Finding the biaxial strain in the (0001) plane that gives SrBiAsO6 (P312) a chosen mean nearest-neighbour distance

We want the mean nearest-neighbour distance of SrBiAsO6 (P312) at 1.9566 Å, within 0.0020 Å. Calculations with r2SCAN in the unnamed plane-wave code tell us which biaxial strain in the (0001) plane achieves this. We restrict the search to -2.4, -1.2, 0, +1.2 and +2.4 %, since these are the only settings at which a run is possible.

We begin at -2.4 %, which gives 1.9415 Å. The value so far is too low. Since stretching a crystal usually moves its atoms apart, we move to 0 %, which gives 1.9571 Å. That value lies close enough to the target, 1.9566 Å, and we stop after two runs. If we interpolate between the runs, exactly 1.9566 Å lies at about -0.08 %.